Target: an effective electron mass of 0.351 mₑ for YCuSeO (P4/nmm), with a tolerance of 0.004 mₑ. The setting to vary is the share of Se replaced by S, and the calculations use r2SCAN in the unnamed code. Only the settings 0, 25, 50, 75 and 100 % are available, so the search is limited to these values.

The first run, at 0 %, gives 0.275 mₑ.

The value from the first run, made at the extreme setting, is too low. With only one direction left, we take 25 % next. The result is 0.302 mₑ.

From the last two runs, a linear estimate points to 70 %. Rounding to the nearest available setting, we run at 75 % and obtain 0.350 mₑ.

This is within the tolerance, so the search ends here.